Which biaxial strain in the (100) plane gives Y2Si2O7 (C2/m) a density of 4.125 g/cm³ within 0.007 g/cm³? Runs with PBEsol in Quantum ESPRESSO 7.5 answer this. The available settings are limited to -3, -2, -1 and 0 %.

First run at -1 % gives 4.078 g/cm³. The result is too low, and stretching a crystal usually lowers its density. The search therefore continues with -2 %, giving 4.127 g/cm³. The search is complete after two runs, as this result lies within tolerance. Interpolating between runs gives about -1.96 % for exactly 4.125 g/cm³.